To locate the pressure that brings the density of NbS (NiAs type) to 6.730 g/cm³ (tolerance 0.010 g/cm³), we carried out a series of r2SCAN calculations with the unnamed plane-wave code. Calculations are available only at the following settings: 0, 2.5, 5 and 7.5 GPa.

The first run, at 0 GPa, gives 6.647 g/cm³. Because pressure raises the density, a value that is too low indicates on which side the target lies. The next run was therefore made at 2.5 GPa and yielded 6.736 g/cm³. The result is within the tolerance, so no further runs were required.